At which share of Co replaced by In does CoSi (CsCl type) reach a distance to the site's neighbours of 2.586 Å, within 0.010 Å? This is determined by calculations with MACE-MPA-0 in MACE. The data set contains runs at 0, 3.12, 6.25 and 12.5 % and at no other settings.

A first calculation at 12.5 % gives 2.632 Å. 3.12 % is run second. The first run used an extreme setting and gave too high a value, which leaves only settings on one side. The value for 3.12 % is 2.579 Å. This value meets the target within the tolerance, and the search is finished after two runs.